Choosing the strain along [001] under uniaxial stress for a desired volume per atom in MoGe2 (Pnma)

At which strain along [001] under uniaxial stress does the volume per atom of MoGe2 (Pnma) come to 16.212 Å³, within 0.010 Å³? This is determined here with PBE calculations carried out in VASP 6.6.1. Only the settings 0, +1, +2 and +3 % are available for the runs.

The initial run is made at 0 % and gives 16.044 Å³.

Stretching a crystal usually gives it more volume, as is known from physics. With the current value too low, this fixes the side on which the next setting lies, and +2 % was therefore run. Its result was 16.217 Å³.

The value now agrees with the target of 16.212 Å³ within the tolerance, and the search is complete after two runs.

A closer estimate follows from interpolating between the runs, which gives about +1.94 % for exactly 16.212 Å³.